Finding the share of Cd replaced by Zn at which Cd2TeSe (P3m1) reaches a target volume per atom

We sought the share of Cd replaced by Zn at which the volume per atom of Cd2TeSe (P3m1) reaches 31.19 Å³, within 0.30 Å³, using PBEsol calculations in Quantum ESPRESSO 7.5. Only the settings 0, 33.3, 50, 83.3 and 100 % are accessible in the present set of runs.

At 100 %, the initial calculation yields 25.12 Å³. 83.3 % was tried next, because the first run, made at the end of the range of settings, gave a value that was too low and left candidates on one side only. It gave 26.01 Å³. The last step went in the right direction but not far enough, so we continued to 50 %, which gives 27.97 Å³. Moving further in the same direction, to 33.3 %, yields 29.02 Å³. Because the previous step did not go far enough, the next run was at 0 %. It gives 31.28 Å³. No further settings were tried, as this value falls within the tolerance. The search thus required five runs. The interpolated setting for exactly 31.19 Å³ is about 1.3 %.